Using rev-vdW-DF2 in VASP, we calculate the band gap of 8 crystals of space group Cm one by one until a value of 0.31 eV, within 0.02 eV, is found. The geometries were taken from a preceding relaxation with PBE. As a guide, the known values of the mean atomic mass are listed below for each candidate.

| candidate | mean atomic mass (u) |
|---|---|
| Y2Sc3AlN6 | 35.31 |
| Al4GaBAs6 | 53.17 |
| Y2Sc3InN6 | 42.63 |
| Y2Sc3GaN6 | 38.87 |
| AlGaB4As6 | 49.12 |
| Ta2VMoO8 | 53.07 |
| Al5GaN6 | 24.06 |
| GaB5As6 | 47.78 |

Among crystals of space group Cm, a higher mean atomic mass has mostly gone together with a smaller band gap in earlier results, and the choice of candidates is guided by this.

A first calculation for Ta2VMoO8 yields 0.00 eV. Because this is too low, the search moves to AlGaB4As6, a crystal with a lower mean atomic mass of 49.12 u. Its result is 0.30 eV. The search thus ends with this crystal, which meets the target within the tolerance.